Li3TaSe3S (R3m): adjusting share of Li replaced by Na to reach a wanted static permittivity

To see at which share of Li replaced by Na Li3TaSe3S (R3m) attains a static permittivity of 3.7, within 0.1, we run a sequence of calculations with PBEsol in the unnamed plane-wave code. The calculations are limited to a fixed set of settings, namely 0, 33.3, 66.7 and 100 %, and no values in between are available.

We begin at 33.3 % and obtain 4.0.

That is too high, and from one run we cannot tell which way to go. So we try 100 % as well, which gives 3.3.

The straight line through the two most recent results crosses the target close to 62 %. So we run at 66.7 %, the nearest setting, and get 3.7.

That lies within the tolerance of the target, so the search ends here.